For In3SbAsN (P3m1), the pressure is sought at which the volume per atom equals 25.402 Å³ to within 0.030 Å³. The calculations use PBEsol in the unnamed code. The available settings are limited to 0, 0.5, 1 and 1.5 GPa, and no runs can be made at other values.

A first run is made at 1 GPa. It gives 24.956 Å³. It is known that pressure lowers the volume per atom. With the current value too low, this points to 0 GPa as the next setting, which gives 25.383 Å³. This is within the tolerance, and the search ends here.